**Selecting among crystals of space group I4/mmm that contain silicon by mean nearest-neighbour distance**

The question is which of 11 crystals of space group I4/mmm that contain silicon has a mean nearest-neighbour distance of 2.364 Å, within 0.010 Å. The mean nearest-neighbour distance is calculated for one candidate at a time, with r2SCAN+rVV10 in VASP.

For every candidate, the mean atomic mass is known beforehand. The following table gives it.

```json
[
  {"candidate": "CoNi4Si10", "mean atomic mass (u)": 38},
  {"candidate": "CoNi2Si6", "mean atomic mass (u)": 38},
  {"candidate": "HfTi2Si2", "mean atomic mass (u)": 66},
  {"candidate": "ZrPd2Si2", "mean atomic mass (u)": 72},
  {"candidate": "ZrFe2Si2", "mean atomic mass (u)": 52},
  {"candidate": "SiGe2", "mean atomic mass (u)": 58},
  {"candidate": "Ni2RuSi6", "mean atomic mass (u)": 43},
  {"candidate": "HfNi2Si2", "mean atomic mass (u)": 70},
  {"candidate": "TaSi2", "mean atomic mass (u)": 79},
  {"candidate": "WSi2", "mean atomic mass (u)": 80},
  {"candidate": "HfCo2Si2", "mean atomic mass (u)": 71}
]
```

We use a rule from earlier results for crystals of space group I4/mmm that contain silicon. In these crystals, the mean nearest-neighbour distance mostly rises with the mean atomic mass. So a higher mean atomic mass points to a larger mean nearest-neighbour distance.

1. The first crystal tried is WSi2. The result is 2.588 Å.
2. Since the result is too high, the next candidate has a lower mean atomic mass. It is SiGe2, whose mean atomic mass is 58 u. The calculation gives 2.683 Å.
3. The result for SiGe2 is further from the target than before. This runs against the rule of thumb. Other factors besides the mean atomic mass play a part. The search continues. Since the result is too high, the next candidate has a lower mean atomic mass. It is CoNi4Si10, whose mean atomic mass is 38 u. The calculation gives 2.301 Å.
4. A linear estimate from the last two results points to a mean atomic mass of about 41 u. The closest remaining candidate is Ni2RuSi6, with 43 u. Its result is 2.344 Å.
5. This result is too low. A crystal with a higher mean atomic mass is tried next. That is ZrFe2Si2, with a mean atomic mass of 52 u. It gives 2.362 Å.

This crystal meets the target within the tolerance. No further candidates are needed.